For VMn2BiO7 (Cm), the aim is an effective electron mass of 1.11 mₑ, within 0.02 mₑ, and the quantity to be varied is the biaxial strain in the (001) plane. The calculations were carried out at the PBE level in VASP 6.6.1. Calculations are, however, available only at -1, 0, +1 and +2 %, so the answer must be drawn from these settings alone.

The calculation at 0 % returns 0.98 mₑ. As the value is below the target and the direction is not yet known, a second point is taken at +2 %, giving 0.77 mₑ. On a linear estimate, the target should be met at approximately -1.2 %. The closest setting on offer is -1 %, and there the result is 1.11 mₑ. This falls within the tolerance, and the search concludes after three runs.

For reference, every run is gathered in the following table, arranged in the order in which it was made.

| strain (%) | electron mass (mₑ) |
|---|---|
| 0 | 0.98 |
| 2 | 0.77 |
| -1 | 1.11 |